Which number of layers gives ZnCl2 (R-3m) the wanted band gap

The aim is to find the number of layers at which ZnCl2 (R-3m) has a band gap of 4.13 eV, to within 0.02 eV. Calculations use rev-vdW-DF2 in CP2K 2026.2. Calculations can be done at 1, 2, 3 and 4 layers only, which sets the resolution of the answer.

The first run, at 1 layer, gives 4.43 eV. Run one was made at the edge of the available settings. Its value was too high, which leaves settings on one side only. Setting 2 layers comes next and gives 4.22 eV. The change was in the right direction but too small. The next run, at 4 layers, yields 4.09 eV. Since the target falls between the values at 2 layers and 4 layers, the next run is at 3 layers. The result is 4.14 eV. With this, the target is met and the search is complete.